### Screening crystals of space group Pm for a prescribed minimum optical phonon frequency

The aim is to find, among 13 crystals of space group Pm, a crystal whose minimum optical phonon frequency equals 57.79 cm⁻¹ to within 2.00 cm⁻¹. Candidates are evaluated successively by PET-OMAD-S calculations with UPET. The mean atomic mass of each candidate, already known, is listed below.

| candidate | mean atomic mass (u) |
|---|---|
| In3Ag3SnSb | 113.57 |
| AlIn3Sb2As2 | 95.60 |
| PdPtGe | 124.71 |
| Sc2ZnSnN4 | 41.25 |
| Si3GeSn2N8 | 36.17 |
| MgZn2CdTe4 | 97.23 |
| ZnGa2SnN4 | 47.45 |
| Hf3VAlSi3 | 87.21 |
| Ti3NbSi4 | 43.61 |
| ZrSiC2 | 35.83 |
| AlGa7As5P3 | 61.41 |
| AlIn7N8 | 58.92 |
| Al3InP4 | 39.96 |

Earlier results for crystals of space group Pm show that those with a higher mean atomic mass mostly have a lower minimum optical phonon frequency. This tendency guides the choice of candidates.

For the first candidate, Hf3VAlSi3, the calculation yields 99.32 cm⁻¹.

This result is too high, so a crystal with a higher mean atomic mass is chosen next: PdPtGe, with a mean atomic mass of 124.71 u. It gives 58.80 cm⁻¹.

With this result, the desired crystal has been found after two runs in total.